To pin down the pressure at which Al2AsP (P3m1) had a change in volume per atom of -2.13 %, within 0.10 %, a series of PBE runs was made in GPAW. Only a fixed set of settings was available for the simulations: 0.5, 1, 1.5 and 2 GPa.

The search began at 1.5 GPa, which gave -1.91 %. The value was above the target, but one run gave no direction, so the next was made at 2 GPa, giving -2.51 %. The target of -2.13 % lay between the results for 1.5 GPa and 2 GPa, two neighbouring settings, but neither came within the tolerance. The closer of the two was 1.5 GPa, at -1.91 %. A straight line between the two results reached the target at about 1.68 GPa.